Finding the strain along [001] under uniaxial stress that gives Cd3CoAgAu3 (P4mm) a wanted mean nearest-neighbour distance

Question: what strain along [001] under uniaxial stress gives Cd3CoAgAu3 (P4mm) a mean nearest-neighbour distance of 2.8633 Å, within 0.0007 Å? Runs at several settings with PBE in VASP answer it. The available settings are -2.4, -1.6, -0.8 and 0 %. Runs at other values are not possible.

Starting at 0 %, the value comes out as 2.8771 Å. Current value: too high. Because stretching a crystal usually moves its atoms apart, the search moves toward −1.6 %. Result: 2.8677 Å. The linear estimate from the last two runs is about −2.35 %. The nearest setting that can be used is −2.4 %. It gives 2.8633 Å. That is close enough to the target 2.8633 Å, and the search ends after three runs.